Candidate by candidate, PBEsol calculations in the unnamed code test 8 sheets that contain selenium for a minimum direct gap within 0.1 eV of 2.3 eV. The following table collects the mean nearest-neighbour distance of each candidate, as known from earlier calculations.

| candidate | mean nearest-neighbour distance (Å) |
|---|---|
| Sc2Bi2Te5Se | 2.9079 |
| WSe2 | 2.5225 |
| Ga2SeS | 2.3631 |
| Sc3AsTe5Se | 2.7500 |
| ScInTeSe2 | 2.7426 |
| Ga6TeSe3S2 | 2.4246 |
| In6TeSe3S2 | 2.6086 |
| Al6TeSe3S2 | 2.4131 |

Earlier results for sheets that contain selenium show that those with a larger mean nearest-neighbour distance mostly have a smaller minimum direct gap. This trend guides the choice of candidates.

First up is Ga6TeSe3S2, yielding 2.0 eV.

The result falls short. The next candidate, Ga2SeS, has a smaller mean nearest-neighbour distance of 2.3631 Å and yields 2.3 eV.

This crystal fits the target, and the search finishes after two runs.